**Search among crystals that contain cadmium for a given band gap**

Which of 11 crystals that contain cadmium has a band gap within 0.100 eV of 0.852 eV? Candidates are calculated one by one with rSCAN in VASP 6.6.1. Geometries come from a prior relaxation with PBE.

Known values of mean atomic mass for all candidates are listed here.

```
candidate   structure  mean atomic mass (u)
Cd4TeSe3        P-43m                   102
CdSO4          Pmn2_1                    35
MgGa4CdO8       F-43m                    39
ZnCdSiGeO6         R3                    37
In2Cd3SiO8         Cm                    52
ZnCdTe2        Pmc2_1                   108
CdZnS2         Pmc2_1                    60
ZnCdSeS            Cm                    72
Cd4HgTe3S2         Cm                   110
Sr2Cd5Pd5       P-6m2                   106
CdGeN2           P3m1                    53
```

The candidates are crystals that contain cadmium. For such crystals that contain cadmium, earlier results link a higher mean atomic mass with a smaller band gap in most cases. The choice relies on this link. The first calculation, for ZnCdSiGeO6, yields a band gap of 2.785 eV. Since the value is above the target, a crystal with a higher mean atomic mass is chosen next. This is ZnCdSeS (72 u), which gives 1.454 eV. The result is too high, so the next candidate has a higher mean atomic mass: Cd4TeSe3, at 102 u. It gives 0.834 eV. With this result the target of 0.852 eV is met, and the search stops after three runs.